A search among films with (111) faces for a given ionisation energy

The target is an ionisation energy of 6.39 eV, within 0.10 eV, among 11 films with (111) faces. We evaluate the candidates singly with r2SCAN in GPAW.

The following table collects the band gap of the candidates, taken from earlier calculations.

| candidate | crystal structure | film | band gap (eV) |
|---|---|---|---|
| Ba2Si(111) | antifluorite | 4.6 Å | 0.373 |
| Cs2PtI6(111) | Fm-3m | 19.5 Å | 0.874 |
| Cs2SnI6(111) | Fm-3m | 20.0 Å | 0.612 |
| Mg2Ge(111) | antifluorite | 7.4 Å | 1.008 |
| Cs2SeBr6(111) | Fm-3m | 18.5 Å | 2.192 |
| Na2PtH6(111) | Fm-3m | 12.5 Å | 4.188 |
| Ca2Si(111) | antifluorite | 16.6 Å | 0.847 |
| Mg3P2(111) | Pn-3m | 6.9 Å | 1.835 |
| Cs2TeI6(111) | Fm-3m | 13.4 Å | 1.777 |
| Rb2TeCl6(111) | Fm-3m | 6.1 Å | 2.946 |
| Rb2PdCl6(111) | Fm-3m | 11.4 Å | 1.629 |

The search draws on earlier results for films with (111) faces, in which the ionisation energy is mostly higher where the band gap is larger.

Our first calculation, on Cs2TeI6(111), returns 6.00 eV. The value falls short, so we move to Cs2SeBr6(111), with a larger band gap of 2.192 eV. It returns 6.45 eV. With this result the search finds its crystal and stops after two runs.